## Search among crystals that contain beryllium for a crystal with a given volume per atom

Calculations with LDA in VASP 6.6.1 were run on one candidate at a time to find which of 9 crystals that contain beryllium had a volume per atom of 21.87 Å³, within 0.60 Å³. For each candidate, the mean atomic mass was known beforehand:

```
candidate         structure  mean atomic mass (u)
BeS               rock salt                    21
BeTe                   Imm2                    68
Be3N2              P6_3/mmc                    11
TiBeB                 P-6m2                    23
LaBeO3     cubic perovskite                    39
Ca3Be            Cu3Au type                    32
BeSe2                  C2/c                    56
BeS               NiAs type                    21
NaBeH3     cubic perovskite                     7
```

In earlier results for crystals that contain beryllium, a larger volume per atom was mostly found where the mean atomic mass was higher. This trend guided the search.

1. The first calculation, for NaBeH3, gave 7.10 Å³.
2. The value was too low. The search moved to a higher mean atomic mass with BeSe2 (56 u), which gave 18.01 Å³.
3. Since the last result fell short of the target, BeTe was tried next, as its mean atomic mass of 68 u was higher. It gave 21.54 Å³.

With a result within the tolerance around the target of 21.87 Å³, this crystal was taken as the match after three runs.